Candidates are drawn from 10 crystals of space group P4/mmm, and for each in turn the density is calculated with PBE in VASP. The aim is a value of 11.8 g/cm³, within 0.3 g/cm³.

The following table gives the known mean atomic mass of every candidate.

| candidate | mean atomic mass (u) |
|---|---|
| Ba2TiVO6 | 46.9 |
| Sr2MnPtO6 | 52.1 |
| TaNb2Ru3 | 111.7 |
| LiAs | 40.9 |
| SrRu2PbO6 | 59.3 |
| Yb2SO | 98.5 |
| NiCuHg2 | 130.9 |
| Cs2GePbI6 | 130.7 |
| NaCuBr2 | 61.6 |
| V2BC | 31.2 |

For crystals of space group P4/mmm, earlier calculations indicate that the density is mostly higher where the mean atomic mass is higher. The selection of candidates follows this trend.

For NaCuBr2, the first candidate, the density comes out at 4.5 g/cm³.

With the result below the target, NiCuHg2 follows, having a mean atomic mass of 130.9 u, which is higher. Its result is 13.3 g/cm³.

A linear estimate from the last two results places the target near a mean atomic mass of 119.1 u. The closest remaining candidate is TaNb2Ru3, at 111.7 u, which yields 11.6 g/cm³.

As the value meets the target of 11.8 g/cm³ within the tolerance, the search ends with this crystal.